At which biaxial strain in the (0001) plane does the density of CuAgCl2 (P3m1) reach 4.20 g/cm³, within 0.01 g/cm³? We answer this with GFN1-xTB calculations in tblite 0.8.0. The settings available for the runs are -2.4, -1.2, 0, +1.2 and +2.4 %, and no others.

Run one is at 0 %. It gives 4.25 g/cm³. Our value is too high, and stretching a crystal usually lowers its density. The search therefore moves to +1.2 %, where we get 4.20 g/cm³. That is within the tolerance, and the search ends after two runs.